The task is to find, among 11 crystals that contain gallium, one with a mean nearest-neighbour distance within 0.0200 Å of 1.9299 Å. Each candidate requires a separate PET-OMat-S+D3(BJ) calculation in UPET 0.3.1.

The mean atomic mass of each candidate is already known and is listed below.

```
candidate         mean atomic mass (u)
Ga5InP6 (Cm)                        54
Y4AlGaN6 (R3)                       45
Sc3GaIn2N6 (C2)                     43
GaP (R-3m)                          50
AlGa4N5 (Cm)                        38
Sr2VGaO6 (Fm-3m)                    39
AlGa2As3 (P3m1)                     65
Ga4Te3Se (P3m1)                     93
GaInTeSe (Pm)                       98
AlGa2N3 (I-4m2)                     35
GaIn2Se2S (Cm)                      82
```

For crystals that contain gallium, earlier results indicate that the mean nearest-neighbour distance is mostly larger where the mean atomic mass is higher. The search uses this as a guide. GaIn2Se2S is calculated first. Its mean nearest-neighbour distance is 2.5276 Å. The value is above the target, which calls for a lower mean atomic mass. AlGa2N3, at 35 u, gives 1.9232 Å. This is the crystal sought. The search is complete after two runs.